I ask at which strain along [1-100] under uniaxial stress the mean nearest-neighbour distance of Na2MgCd (P6_3/mmc) reaches 3.0045 Å, within 0.0004 Å, and answer this with LDA calculations in the unnamed plane-wave code. For this question I was limited to 0, +1.5, +3 and +4.5 %.

A first calculation at 0 % results in 3.0129 Å. My first result, obtained at one limit of the settings, exceeded the target. With only one direction left to explore, I ran +3 % next and obtained 3.0077 Å.

Following a straight line through the last two runs, the target should lie near +4.8 %. The nearest available setting, +4.5 %, gives 3.0046 Å. This is close enough to 3.0045 Å to meet the tolerance, and I stopped there.

All calculations described above appear in the following table, in the order they were made.

| strain (%) | mean nearest-neighbour distance (Å) |
|---|---|
| 0 | 3.0129 |
| 3 | 3.0077 |
| 4.5 | 3.0046 |